I want to find which of 10 crystals of 5 elements has an effective hole mass of 0.776 mₑ, within 0.040 mₑ. I calculate the effective hole mass one candidate at a time with PBEsol in VASP.

Earlier calculations give the following band gap for the candidates:

```
candidate       structure  band gap (eV)
Y2ScAl8InN12           Cm            2.7
ScAlGaInAs4            Pm            0.6
RbCdH2I3O              Cc            2.6
CaMgInAgSe4           I-4            1.2
MgZn3Cd4Te5Se3         Pm            0.6
CsRbTlSbCl6         F-43m            1.2
Mg5Cd6HgTe6S6        P31m            0.4
Sc6Al3GaIn2N12        P-1            1.3
Ga2Cd2BiSbS8           C2            0.9
BaZrHfPbO6            I-4            3.3
```

For crystals of 5 elements, earlier results suggest that the effective hole mass is mostly larger when the band gap is larger. I pick the next candidate with this in mind.

1. The first candidate is Mg5Cd6HgTe6S6, and its effective hole mass comes out as 0.282 mₑ.
2. That is too low, so I take a crystal with a larger band gap: Sc6Al3GaIn2N12, with 1.3 eV. It gives 0.695 mₑ.
3. To bring the value up I go to a larger band gap: RbCdH2I3O at 2.6 eV gives 0.811 mₑ.

This is the crystal I was looking for.